The aim is the shear strain between [001] and [010] at which W3Si5Ge (Cm) has a mean nearest-neighbour distance of 2.5625 Å, within 0.0020 Å. Runs with PET-MAD-S 1.6 in UPET are used to find it. Runs are available only at 0, +1.5, +3 and +4.5 %.

At 0 %, the first result is 2.5974 Å.

The starting setting lay at the limit of the range, and its value exceeded the target. All remaining candidates lay on one side of it. +3 % was tried next and gave 2.5774 Å.

A straight line through the last two runs reaches the target at about +5.2 %. The nearest available setting, +4.5 %, gives 2.5638 Å.

This meets the target of 2.5625 Å within the tolerance, and the search stops after three runs.